**Finding the pressure at which FeNi (P4/mmm) reaches a set lattice parameter a**

At which pressure does the lattice parameter a of FeNi (P4/mmm) reach 2.5184 Å, within 0.0010 Å? We answer this with PBE calculations in GPAW 26.7.0. We can only run the calculations at 0, 1.5, 3 and 6 GPa.

First setting: 1.5 GPa. Result: 2.5120 Å.
The current value is too low. From physics, pressure usually shortens the lattice parameters. That points us to 0 GPa, and the run gives 2.5188 Å.
That is within the tolerance, and the search ends after two runs.